The task is to find the pressure that brings the density of WO3 (P6/mmm) to 6.644 g/cm³ within 0.010 g/cm³. I use LDA in the unnamed plane-wave code for each run. For the calculations, I am limited to 0, 1.5, 3 and 6 GPa.

I start at 0 GPa, which gives 6.543 g/cm³. With the value too low, I use the fact that pressure raises the density and pick 1.5 GPa next. This gives 6.593 g/cm³.

I draw a straight line through the last two results. It meets the target near 3.0 GPa, so I run at 3 GPa, the closest setting, and get 6.643 g/cm³. With this I have met the target of 6.644 g/cm³ after three runs.